To find the share of Sb replaced by Te that brings the lattice parameter b of Al2GaInSb4 (Cm) to 4.53 Å (within 0.01 Å), a series of PET-OMat-S calculations was run in UPET. Only the following settings can be checked: 0, 6.25, 12.5 and 25 %.

The first run, at 6.25 %, gives 4.49 Å.

Too low. With only one point the direction is unclear, so 25 % was tried next, giving 4.53 Å.

This lies within tolerance of the target of 4.53 Å, and the search ends after two runs.